Tuning the minimum direct gap of AsCl3 (R-3) by pressure

For AsCl3 (R-3), the minimum direct gap should reach 3.59 eV, give or take 0.03 eV. The setting varied is the pressure, and each run uses r2SCAN-L in VASP 6.6.1. All calculations start from structures that had already been relaxed with HSE06+D3. Runs are available only at the following settings: 0, 1.5, 3 and 6 GPa.

The search starts at 0 GPa, which gives 4.14 eV.

A first run at the edge of the range gave too high a value. There is nothing further out to try, so the search moves inward to 1.5 GPa, which yields 3.90 eV.

Drawing a straight line through the last two results puts the target near 3.4 GPa. The closest setting on offer is 3 GPa, and it gives 3.77 eV.

The last two runs, joined by a straight line, give an estimate of about 5.1 GPa. The next run therefore goes to 6 GPa, the nearest available setting, giving 3.61 eV.

The result lies within the tolerance, and the search is finished.